### Target density of states near the Fermi level among crystals of space group Fmmm that contain tungsten

Target: a density of states near the Fermi level of 0.53 states/eV per atom, within 0.02 states/eV per atom, among 10 crystals of space group Fmmm that contain tungsten. Each candidate is calculated in turn with PBE in CP2K 2026.2. Known values of the mean atomic mass for the candidates:

\begin{tabular}{lr}
\hline
candidate & mean atomic mass (u) \\
\hline
W2Si3 & 90.39 \\
Nb2W3 & 147.47 \\
TiW2 & 138.52 \\
ReW2 & 184.63 \\
VW2Si4Ge2 & 75.14 \\
W2Mo & 154.54 \\
W4Mo & 166.26 \\
VW2Si6 & 65.24 \\
W5Mo2 & 158.73 \\
W2MoSi6 & 70.24 \\
\hline
\end{tabular}

The choice is guided by earlier results for crystals of space group Fmmm that contain tungsten: where the mean atomic mass is higher, the density of states near the Fermi level is mostly higher as well. W2Si3 comes first and gives 0.49 states/eV per atom. This is too low, so a crystal with a higher mean atomic mass is next: Nb2W3, at 147.47 u. It gives 0.53 states/eV per atom. The target of 0.53 states/eV per atom is met by Nb2W3, at 0.53 states/eV per atom, after two runs.